We sought which of 11 crystals of space group Imma has a Young's modulus of 245 GPa, within 10 GPa, calculating the Young's modulus one candidate at a time with PBEsol in the unnamed code.

For each candidate, the table below gives the mean nearest-neighbour distance obtained in earlier calculations.

| candidate | mean nearest-neighbour distance (Å) |
|---|---|
| ScInN2 | 2.2534 |
| AlCuW | 2.5259 |
| Si2Sn | 2.4516 |
| PtSnS4 | 2.4120 |
| PtSnSe4 | 2.5388 |
| Y2Cu2SeSO2 | 2.3068 |
| LiInTe2 | 2.9195 |
| ZnAlGaO4 | 1.9361 |
| PtSnTe4 | 2.7255 |
| TiTaC | 2.1098 |
| ScMnCo | 2.4768 |

In earlier results for crystals of space group Imma, crystals with a larger mean nearest-neighbour distance mostly had a lower Young's modulus, which guides the selection here. Calculated first, LiInTe2 has a Young's modulus of 41 GPa. Being too low, this led us to a candidate with a smaller mean nearest-neighbour distance, namely PtSnS4 (2.4120 Å), for which the calculation gives 71 GPa. With the result below the target, we turned to ZnAlGaO4, whose mean nearest-neighbour distance of 1.9361 Å is smaller, and found 238 GPa. Since this lies within the tolerance, this crystal is the one that was looked for, and three runs were needed in all.